The aim is to find which of 12 films with (110) faces has a density of states near the Fermi level of 0.28 states/eV per atom to within 0.03 states/eV per atom. Candidates are taken one at a time and calculated with r2SCAN in VASP.

Earlier calculations provide the mean nearest-neighbour distance of every candidate, as summarized in the following table.

```
candidate      crystal structure                    film  mean nearest-neighbour distance (Å)
Ga3In2N5(110)                  –  8 Å, In at the surface                               2.0847
VWSi4(110)                  C2/m                   5.9 Å                               2.4861
HfTiCN(110)               P4/mmm                   6.6 Å                               2.1622
ZnNi(110)                 P4/mmm                   9.4 Å                               2.4553
AlRu2W(110)              Heusler                   8.6 Å                               2.5528
YAg(110)               CsCl type                  12.7 Å                               3.0583
TaNbRu2(110)              P4/mmm                   4.3 Å                               2.6167
PdPt(110)                 P4/mmm                  13.6 Å                               2.7364
WMoSi4(110)               P4/mmm                   6.8 Å                               2.5418
WSi2(110)                 I4/mmm                  11.3 Å                               2.5340
SrCd(110)              CsCl type                  14.0 Å                               3.4257
TiAlCoCu(110)               Pmm2                   8.7 Å                               2.4026
```

Among films with (110) faces, a larger mean nearest-neighbour distance mostly goes with a higher density of states near the Fermi level, according to earlier results. This guided which candidate to try next.

1. We start with SrCd(110), which gives 0.70 states/eV per atom.
2. The result is above the target. We therefore pick YAg(110), whose mean nearest-neighbour distance is smaller at 3.0583 Å, and obtain 0.72 states/eV per atom.
3. Against expectation, YAg(110) took us further from the target. The mean nearest-neighbour distance is clearly not the only factor, so we keep searching. Since the value is too high, the next choice is PdPt(110), with a smaller mean nearest-neighbour distance of 2.7364 Å. Its result is 1.77 states/eV per atom.
4. The result for PdPt(110) moved away from the target, against the rule of thumb, so the mean nearest-neighbour distance is not all that counts. We continue the search. To bring the value down, we take Ga3In2N5(110), which has a smaller mean nearest-neighbour distance (2.0847 Å). This gives 0.11 states/eV per atom.
5. A linear estimate from the last two results gives a mean nearest-neighbour distance of about 2.1514 Å. The closest remaining candidate is HfTiCN(110), at 2.1622 Å. It gives 0.29 states/eV per atom.

That matches the target of 0.28 states/eV per atom, and the search stops after five runs.